We want to find the pressure at which CaS (rock salt) has a minimum direct gap of 5.385 eV, allowing a tolerance of 0.020 eV. The calculations use GLLB-SC in GPAW 26.7.0. Structural relaxation had been done separately, with r2SCAN, prior to the calculations reported here. The calculations are restricted to the following settings: 0, 1.5, 3 and 6 GPa.

The initial setting is 0 GPa, and it gives 5.481 eV.
Since the value from the first run is too high and that run already used the end of the range, every remaining candidate lies on one side. The next candidate, 1.5 GPa, gives 5.393 eV.
Since this matches the target of 5.385 eV within the tolerance, no further runs are needed.